For LaMnZn2 (P4/mmm), the question is which biaxial strain in the (001) plane gives a density of 7.504 g/cm³, to within 0.008 g/cm³. It is answered with PBEsol calculations in VASP. Calculations are restricted to -2.25, -1.5, -0.75 and 0 %, with no values in between.

First run: 7.335 g/cm³ at 0 %. So far the value is too low. It is known that stretching a crystal usually lowers its density. Accordingly, -1.5 % is tried next and gives 7.447 g/cm³.

From the last two runs, a linear estimate places the target at roughly -2.26 %. The run at -2.25 %, the nearest setting, yields 7.504 g/cm³. This is within the tolerance, so the search ends.